For SiO2 (rutile), runs with PBEsol in SIESTA were used to locate the strain along [110] under uniaxial stress that gives a minimum direct gap of 5.092 eV ± 0.020 eV. Results exist for the settings -1.2, 0, +1.2 and +2.4 % only. Intermediate settings were not computed.

A first calculation at 0 % gives 5.197 eV. Being too high, the result calls for a second run. With no direction known from one run, −1.2 % is chosen, giving 5.301 eV. A linear estimate from the last two results places the target near +1.2 %. The closest setting, +1.2 %, gives 5.082 eV. This is within the tolerance, and the search ends here.